We look for the thickness of a film with (001) faces at which CO2 (P4_12_12) has an ionisation energy of 9.148 eV. A deviation of up to 0.002 eV is accepted. Each run is a PBE calculation with Quantum ESPRESSO 7.5. Runs can be done at 4.2, 8.5, 12.7 and 16.9 Å and nowhere else. Any answer has to come from one of these settings.

Run 1 is at 12.7 Å and gives 9.154 eV. This is too high. One run does not show which way to go, so we try 16.9 Å next. It gives 9.162 eV. The direction was wrong. The next run is at 4.2 Å, on the other side, and it gives 9.010 eV. The target lies between the results at 4.2 Å and 12.7 Å. So the next run is at 8.5 Å, between them. It gives 9.148 eV. This value is close enough to the target of 9.148 eV. The search took four runs.

Here is the full list of runs. The order is the order in which they were made.

```
thickness (Å)  ionisation energy (eV)
12.7                            9.154
16.9                            9.162
4.2                             9.010
8.5                             9.148
```